The aim is to find the strain along [111] under uniaxial stress at which PtSn2 (fluorite) has a volume per atom of 22.51 Å³ (tolerance 0.02 Å³). Calculations were run with PBEsol in the unnamed plane-wave code. The available settings are limited to -3, -1.5, 0, +1.5 and +3 %.

Starting at 0 %, the value obtained is 22.44 Å³. The value so far is too low. Since stretching a crystal usually gives it more volume, the next run used +3 %, which gave 22.57 Å³. From a linear estimate the target should lie at roughly +1.6 %. The run is made at +1.5 %, the closest available setting, and returns 22.51 Å³. This is within the tolerance of the target, so the search ends here.